This search looks for the pressure at which the volume per atom of Mg2TiO4 (spinel) equals 10.285 Å³, with a tolerance of 0.030 Å³. The calculations are done with rigid-ion Morse in LAMMPS. Runs can be performed at 0, 2.5, 5, 7.5 and 10 GPa and at no other settings.

The search begins at 0 GPa, which gives 10.810 Å³. The current result is too high, and pressure lowers the volume per atom. This points to 5 GPa as the next setting. The run there gives 10.499 Å³.

A linear estimate from the last two results puts the target near 8.4 GPa. The closest setting available, 7.5 GPa, gives 10.361 Å³. The last two runs, joined by a straight line, meet the target near 8.9 GPa. Of the available settings, 10 GPa is closest. It gives 10.234 Å³. The results for 7.5 GPa and 10 GPa, two neighbouring settings, enclose the target of 10.285 Å³, yet neither is within the tolerance. No setting is found. The best available is 10 GPa, with 10.234 Å³. Linear interpolation between the two suggests about 9.0 GPa.